The aim is to find the biaxial strain in the (10-10) plane at which the density of Nb2AlN (P6_3/mmc) comes to 6.604 g/cm³, within 0.010 g/cm³. Calculations with MACE-MPA-0 in MACE are used for this. Runs may be made at -2.4, -1.2, +1.2 and +2.4 %. No other settings are possible.

At -2.4 %, the first calculation yields 6.795 g/cm³.

The value obtained is too high. Physically, stretching a crystal usually lowers its density. The search accordingly proceeds to -1.2 %, with a result of 6.724 g/cm³.

From a straight line through the last two points, about +0.8 % is expected to meet the target. The nearest setting is +1.2 %, and it gives 6.604 g/cm³.

The result lies within the tolerance of the target value, so the search is complete after three runs.

The table below records each run in the order performed.

```
strain (%)  density (g/cm³)
-2.4                  6.795
-1.2                  6.724
1.2                   6.604
```